# On the electron affinity of films that contain phosphorus and the search for a target value

We search 12 films that contain phosphorus for an electron affinity of 3.50 eV, allowing a tolerance of 0.07 eV. Each candidate is treated individually with SIESTA 5.4.2 at the vdW-DF-cx level. Prior to these calculations, all structures had been relaxed using PBEsol.

Earlier calculations provide the band gap for every candidate, as summarised in the following table.

| candidate | crystal structure | film | band gap (eV) |
|---|---|---|---|
| In5SbP4(11-20) | R3m | 8.5 Å | 1.16 |
| AlGa4P5(11-20) | R3m | 3.8 Å | 1.89 |
| Mg3P2(11-20) | P-3m1 | 10.3 Å | 0.92 |
| Ga3AsP2(100) | Cmc2_1 | 5.8 Å | 0.99 |
| Ga3AsPN(010) | Cm | 3.7 Å | 2.06 |
| AlIn4As3P2(100) | I-4m2 | 6.3 Å | 0.37 |
| BaLi4P2(110) | I4_1/amd | 6.6 Å | 1.17 |
| BPC2(110) | P222_1 | 14.3 Å | 0.43 |
| Al2GaInP4(010) | Cm | 9.8 Å | 0.99 |
| B2PN(11-20) | R3m | 5.8 Å | 1.14 |
| Mg2Be4P3N(010) | Cm | 3.5 Å | 2.47 |
| Al3As2P(11-20) | P3m1 | 9.9 Å | 0.81 |

Among films that contain phosphorus, previous calculations indicate that a larger band gap generally accompanies a smaller electron affinity, and the selection is made accordingly. The search starts with B2PN(11-20), which gives 4.25 eV. The value lies above the target. The next candidate, AlGa4P5(11-20), has a larger band gap of 1.89 eV and gives 3.62 eV. From a straight line through the last two results, a band gap of about 2.03 eV is expected to meet the target. The remaining candidate nearest to this is Ga3AsPN(010), at 2.06 eV, giving 3.46 eV. With this result, the desired crystal has been found after three runs in total.